### Finding the biaxial strain in the (010) plane that gives W3MoSi8 (C2/m) a desired volume per atom

We want to find the biaxial strain in the (010) plane at which W3MoSi8 (C2/m) has a volume per atom of 14.34 Å³, to within 0.07 Å³, using PET-OMat-S calculations in UPET. Calculations are available only at the following settings: -3, -1.5, 0, +1.5 and +3 %.

We begin at -1.5 % and obtain 13.32 Å³.
The value so far is too low. Since stretching a crystal usually gives it more volume, the next setting to try is +1.5 %, which gives 13.98 Å³.
A linear estimate from the last two points puts the target near +3.1 %, so we run at +3 %, the closest setting, and obtain 14.32 Å³.
Since this agrees with 14.34 Å³ within the tolerance, the search is complete after three runs.